## How to pick, from crystals of space group I-4m2, a crystal with a chosen elastic constant C12

Which of 12 crystals of space group I-4m2 has an elastic constant C12 of 33 GPa, within 1 GPa? We calculate the elastic constant C12 with LDA in CP2K, one candidate at a time.

From earlier calculations, we already know the formation energy of each candidate. They are listed here.

| candidate | formation energy (eV/atom) |
|---|---|
| Al2InSbP2 | -0.311 |
| Mg3SeS2 | -1.343 |
| Ge5Pb | 0.109 |
| Al5As2P3 | -0.575 |
| Si4GeSn | 0.085 |
| Cd3SeS2 | -0.618 |
| GaIn2As2P | -0.240 |
| Al2InAs2P | -0.419 |
| AlB2AsP2 | -0.204 |
| Ge4Sn | 0.043 |
| Al2BAs2P | -0.229 |
| AlIn2Sb2N | 0.069 |

A useful pattern from earlier results: among crystals of space group I-4m2, a higher formation energy mostly comes with a lower elastic constant C12. We will use this as a guide. To begin, we take Al2BAs2P, which gives 31 GPa. The result is below the target. Following the rule of thumb, we move to a lower formation energy and choose Al2InSbP2 (-0.311 eV/atom), which gives 29 GPa. Against our expectation, Al2InSbP2 gives a result further from the target. Clearly more than the formation energy matters here, and we carry on. To bring the value up toward the target, we try Al2InAs2P, with a lower formation energy of -0.419 eV/atom. The result is 32 GPa. This is within the tolerance of the target, so this crystal is the one we were looking for.